Locating the pressure at which Y2GaInO6 (P-6m2) reached the desired density

The search concerned Y2GaInO6 (P-6m2): at which pressure would its density be 5.66 g/cm³, within 0.03 g/cm³? It was carried out with PBE in VASP. Only the settings 0, 4, 8, 12 and 16 GPa were open to calculation.

The value obtained in the first run, at 12 GPa, was 5.98 g/cm³. The current result was too high. As pressure raises the density, the setting was moved to 8 GPa, where the value came out at 5.85 g/cm³. The last two runs, joined by a straight line, pointed to about 2.2 GPa. The next run was therefore made at 4 GPa, the nearest setting available, and gave 5.72 g/cm³. The value had moved the right way but not far enough. The next run was made further along, at 0 GPa, and gave 5.58 g/cm³. No setting met the tolerance. The target of 5.66 g/cm³ fell between the results for the adjacent settings 0 GPa and 4 GPa, of which 4 GPa came closer with 5.72 g/cm³. Linear interpolation placed the target at about 2.3 GPa.